This search covers 12 crystals that contain zinc. The goal is a bulk modulus of 53.89 GPa, within 6.00 GPa. Candidates are calculated one at a time with PBE+D3(BJ) in VASP 6.6.1. We start from known values. The table shows the volume per atom of each candidate, taken from earlier calculations.

| candidate | volume per atom (Å³) |
|---|---|
| Zn2SO4 (P2/c) | 14.15 |
| ZnSe (P6_222) | 20.42 |
| Zn2PBr (R3m) | 23.32 |
| CaZnCl4 (P2/m) | 24.32 |
| ZnHgI4 (P-4m2) | 37.79 |
| ZnHgS2 (P3m1) | 22.51 |
| ZnO (rock salt) | 9.95 |
| ZnCl2 (R-3m) | 21.25 |
| ZnSn3O4 (Pmm2) | 17.37 |
| ZnSiN2 (R3m) | 10.51 |
| ZnCdNCl (P3m1) | 19.94 |
| Zn2PBr (P3m1) | 23.42 |

We know something about crystals that contain zinc from earlier results. When their volume per atom rises, their bulk modulus mostly falls. So a candidate with a larger volume per atom likely has a lower bulk modulus.

The first candidate is Zn2PBr (P3m1). Its bulk modulus comes out as 37.37 GPa. We are below the target. Next is ZnCl2, with a smaller volume per atom of 21.25 Å³. Its result is 25.64 GPa. The value for ZnCl2 is further from the target than before. The volume per atom alone does not decide the outcome. We keep searching. We are below the target. Next is ZnSn3O4, with a smaller volume per atom of 17.37 Å³. Its result is 30.70 GPa. The last result is too low. We therefore try Zn2SO4, whose volume per atom of 14.15 Å³ is smaller. This gives 52.08 GPa. The value agrees with 53.89 GPa within the tolerance. So this crystal is the one we wanted.